## Dependence of the product of resistivity and mean free path of Ta (bcc) on biaxial strain in the (001) plane

We sought the biaxial strain in the (001) plane at which the product of resistivity and mean free path of Ta (bcc) reaches 4.120 ×10⁻¹⁶ Ω m², within 0.004 ×10⁻¹⁶ Ω m², using PBE calculations in Elk 10.4.9. Structural relaxation was carried out earlier with a separate method, PBEsol. Only the settings -1.5, -0.75, 0, +0.75 and +1.5 % can be computed.

The starting point was 0 %, which gave 4.141 ×10⁻¹⁶ Ω m². The value was too high, but one run cannot show the direction. We therefore ran a second calculation at −1.5 % and obtained 4.100 ×10⁻¹⁶ Ω m². A straight line through the last two runs reaches the target at about −0.77 %. The nearest available setting is −0.75 %, which gave 4.119 ×10⁻¹⁶ Ω m². This meets the tolerance. In total, the search required three runs.